## Search over biaxial strain in the (001) plane for a wanted volume per atom of BeTe (zinc blende)

The aim was to find the biaxial strain in the (001) plane at which the volume per atom of BeTe (zinc blende) reached 22.855 Å³, within 0.040 Å³. Calculations with PET-MAD-S 1.6 in UPET were used to answer this. Calculations could be carried out only at -1.6, -0.8, 0, +0.8 and +1.6 %.

The first run, at +1.6 %, gave 23.076 Å³. The run left the value too high. As stretching a crystal usually gives it more volume, the setting was moved to 0 %, and the result was 22.650 Å³. The last two runs, joined by a straight line, pointed to about +0.77 %. At +0.8 %, the closest available setting, the result was 22.871 Å³. The tolerance was met at this point, and the search ended.